**Ni2HN (P-4m2): the pressure that gives a wanted mean nearest-neighbour distance**

Question: which pressure gives Ni2HN (P-4m2) a mean nearest-neighbour distance of 1.72 Å, to within 0.01 Å? Runs with SIESTA at the PBE level settle it. The calculations are limited to 0, 4, 8 and 16 GPa.

Starting at 0 GPa, we obtain 1.75 Å.
Because pressure usually brings the atoms closer together, a result that is too high points to 8 GPa. That run gives 1.72 Å.
The target, 1.72 Å, is met within tolerance, and the search ends.